For MgPbP2 (I-42d), the goal is a volume per atom of 27.25 Å³ within 0.01 Å³, and the strain along [001] under uniaxial stress that gives it is sought through PET-OMat-S calculations in UPET 0.3.1. The available settings were limited to 0, +0.8, +1.6 and +2.4 %.

With the setting at 0 %, the first result is 27.16 Å³. So far the result is too low, and because stretching a crystal usually gives it more volume, the search moves to +1.6 %. There the calculation gives 27.28 Å³.

The runs at 0 % and +1.6 % lie on either side of the target, so +0.8 % is chosen next. The result is 27.23 Å³. None of the settings meets the tolerance. The results for +0.8 % and +1.6 %, which are neighbours, lie on either side of 27.25 Å³. Closest is +0.8 % with 27.23 Å³, and linear interpolation between the two places the target near +1.12 %.